For CsAu (CsCl type), we search for the biaxial strain in the (001) plane that gives a phonon-limited hole mobility at 300 K of 386.7 cm²/(V s) within 4.0 cm²/(V s), using PBEsol in Quantum ESPRESSO. For the mobility, the bands were fitted to HSE06 in VASP, and the electron–phonon couplings come from a GGA in Quantum ESPRESSO. Runs exist only at the following settings: -1, -0.5, 0, +0.5 and +1 %.

A first run at +0.5 % returns 372.4 cm²/(V s). That is too low, and one run does not show which way to go, so a second run follows at -0.5 %. It gives 409.6 cm²/(V s). A straight line through the two latest runs hits the target at roughly +0.12 %. At 0 %, the nearest available setting, the result is 386.0 cm²/(V s). That meets the target: at 0 %, the result is 386.0 cm²/(V s).